# Selecting among crystals that contain tellurium by band gap

Among 10 crystals that contain tellurium, the one with a band gap of 1.33 eV, within 0.10 eV, was sought by calculating one candidate after another with r2SCAN in VASP 6.6.1. Each structure entered these calculations after a prior relaxation with LDA.

The mean atomic mass, already known for each candidate, is listed in the following table.

| candidate | mean atomic mass (u) |
|---|---|
| HgTe (rock salt) | 164.09 |
| Ga3Te (Fm-3m) | 84.19 |
| AlInTe3 (P6_3/mmc) | 104.92 |
| In2CdTe4 (I-4) | 121.78 |
| ZnCd2Hg3Te6 (Cm) | 138.13 |
| KTlTeCl6 (F-43m) | 64.86 |
| Ge5Te4S (Cm) | 90.56 |
| Cs4WTeO6 (P3) | 78.26 |
| Hf2TeSO2 (P2_1) | 91.44 |
| SmTe (NiAs type) | 138.98 |

Earlier results for crystals that contain tellurium show that those with a higher mean atomic mass mostly have a smaller band gap, and this guided the choice of candidates. The first calculation, for Hf2TeSO2, gives a band gap of 2.18 eV. Since the result lies above the target, the next candidate has a higher mean atomic mass. It is In2CdTe4, at 121.78 u, and it gives 1.39 eV. This is the crystal the search was looking for, so no further candidates were examined.